## Screening crystals of space group P1 for transverse speed of sound

To find which of 13 crystals of space group P1 has a transverse speed of sound of 2.08 km/s within 0.09 km/s, candidates are calculated singly with MACE-MPA-0 in MACE. For each candidate, the mean nearest-neighbour distance is known from earlier calculations:

```
candidate,mean nearest-neighbour distance (Å)
GaIn5As4N2,2.28
LuYNb2O8,2.04
ScAl4Ga2InO12,1.86
Ba4Si3GeO12,1.86
Al3GaIn2N6,1.95
Al3PdPt3Ge,2.59
Na8TeSeO10,2.08
W2MoTeO12,1.87
ZrHf2Sn3N8,2.05
TiV7O16,1.84
Ga5SbAs2N2,2.17
MgZnCd2TeSe3,2.59
HfSi4Ge3O16,1.68
```

For crystals of space group P1, earlier results link the mean nearest-neighbour distance to the transverse speed of sound: where the mean nearest-neighbour distance is larger, the transverse speed of sound is mostly lower. The choice of candidates follows this. Na8TeSeO10 comes first and gives a transverse speed of sound of 3.10 km/s. This is too high, so a crystal with a larger mean nearest-neighbour distance is next: Al3PdPt3Ge, at 2.59 Å. It gives 2.06 km/s. This is the crystal sought. The search took two runs.